Among 10 crystals that contain germanium, we seek one with a minimum direct gap of 1.231 eV within 0.100 eV. The calculations use revTPSS as implemented in VASP 6.6.1, one candidate at a time. The geometries come from an earlier relaxation with LDA. The table below lists the known mean atomic mass of each candidate.

| candidate | structure | mean atomic mass (u) |
|---|---|---|
| Si3Ge3N8 | R3 | 29.6 |
| Zn2SiGeN4 | P2_1 | 35.9 |
| Fe4Si3Ge | R3 | 47.5 |
| ZrTiGe2O6 | P4mm | 38.0 |
| Mg2SiGeN4 | P2_1 | 25.7 |
| SiGeSn2N4 | Pmc2_1 | 49.3 |
| Ge2SiN4 | Pm | 32.8 |
| ZrTiGe2O6 | I4mm | 38.0 |
| SiGeO4 | Cmmm | 27.5 |
| SiGe9 | R3m | 68.2 |

The choice of candidates follows a trend in earlier results for crystals that contain germanium. There, a higher mean atomic mass mostly comes with a smaller minimum direct gap.

1. We start with ZrTiGe2O6 (P4mm), which gives 2.386 eV.
2. The result is too high. We therefore pick a crystal with a higher mean atomic mass: SiGeSn2N4, at 49.3 u. It gives 1.161 eV.

With this result inside the tolerance, the search identifies this crystal and stops.